Target: a volume per atom of 11.86 Å³ for GeC (zinc blende), with a tolerance of 0.03 Å³. The setting to vary is the biaxial strain in the (001) plane, and the calculations use r2SCAN in GPAW 26.7.0. We can only run the calculations at -2, -1, 0, +1 and +2 %.

The search opens with a run at 0 %, which gives 11.96 Å³. The current value is too high. From physics, stretching a crystal usually gives it more volume. That points us to -2 %, and the run gives 11.64 Å³. A linear estimate based on the last two runs gives -0.6 %. Next is -1 %, the closest available setting, with a result of 11.80 Å³. The search stops here. The results for -1 % and 0 %, adjacent settings, enclose the target of 11.86 Å³, but neither is close enough. We record -1 %, with 11.80 Å³, as the closest, and estimate by linear interpolation that the target would be reached at about -0.6 %.